The question is which of 11 crystals of space group P3m1 reaches a minimum direct gap of 1.66 eV, with a tolerance of 0.10 eV. Candidates are calculated individually with PBE in VASP. Before the present calculations, each structure was relaxed with PBEsol. For each candidate, the mean atomic mass is available in advance:

| candidate | mean atomic mass (u) |
|---|---|
| YSc3Ga2N6 | 37.3 |
| Al2CS | 24.5 |
| GaBP2 | 35.6 |
| YAlO3 | 32.8 |
| InAlN2 | 42.5 |
| ScGaInN3 | 45.3 |
| AlBN2 | 16.5 |
| CdHgS2 | 94.3 |
| AlGaInAs3 | 72.7 |
| Zn3CdS4 | 54.6 |
| MgPbSe2 | 97.4 |

The candidates are crystals of space group P3m1. For such crystals of space group P3m1, earlier results link a higher mean atomic mass with a smaller minimum direct gap in most cases. The choice relies on this link.

The search starts with YAlO3, which gives 3.10 eV. Since the value is above the target, a crystal with a higher mean atomic mass is chosen next. This is Zn3CdS4 (54.6 u), which gives 1.66 eV. The result matches the target of 1.66 eV within the tolerance, so this crystal is the one sought.